The aim is to set the biaxial strain in the (001) plane so that Fe4CoNi2Pd (Amm2) reaches a maximum atomic spin moment of 2.71 μB, to within 0.01 μB. Calculations with PBEsol in VASP are used for this. Calculations can be run at 0, +1.5, +3 and +4.5 %, and at no other setting.

The first run is at +1.5 %. It gives 2.65 μB.

That is too low. A second point is needed to see the trend. At +3 % the value is 2.70 μB.

That lies within the tolerance. The search is complete after two runs.